Determination of the biaxial strain in the (001) plane that gives VCrH (Cm) a prescribed Fermi velocity

The Fermi velocity of VCrH (Cm) depends on the biaxial strain in the (001) plane. The setting at which it reaches 2.927 ×10⁵ m/s, within 0.001 ×10⁵ m/s, is located here by calculations with PBE in VASP. It should be understood that results can be obtained solely at 0, +1.5, +3 and +4.5 %.

The first run, at 0 %, gives 2.816 ×10⁵ m/s.

The next run uses +3 % and gives 2.927 ×10⁵ m/s. It was chosen because the first run, at a setting at one end of the range, had given a value that was too low, which left only settings on one side.

This value lies within the tolerance, so no further runs are needed.